### Screening crystals of space group Immm for a target formation energy

This study searches among 10 crystals of space group Immm for one with a formation energy of -1.70 eV/atom, to within 0.10 eV/atom, calculating candidates one by one with PBEsol in VASP.

Earlier calculations provide the volume per atom for every candidate. These values are collected in the following table.

| candidate | volume per atom (Å³) |
|---|---|
| Zn3Tl | 18.5 |
| Ca3Zn4As4 | 19.9 |
| NiCu2Ru2 | 12.1 |
| Co2Ni2Cu | 10.6 |
| YAl4N5 | 9.7 |
| K2ZnO2 | 17.4 |
| NaLi2F3 | 9.6 |
| Ti3NbO8 | 10.7 |
| Mg3Hg2O5 | 11.6 |
| MoSn3O8 | 12.1 |

The search is guided by a trend seen in earlier results for crystals of space group Immm, where a larger volume per atom mostly comes with a higher formation energy.

We begin with Ti3NbO8, for which the calculation gives -3.03 eV/atom.

As the result falls short of the target, we turn to a crystal with a larger volume per atom, namely NiCu2Ru2 (12.1 Å³), which yields 0.13 eV/atom.

Joining the last two results with a straight line points to a volume per atom of about 11.3 Å³. Among those still untried, Mg3Hg2O5 (11.6 Å³) is nearest, and its result is -1.72 eV/atom.

The result falls within the tolerance, so this crystal is the one sought, found after three runs.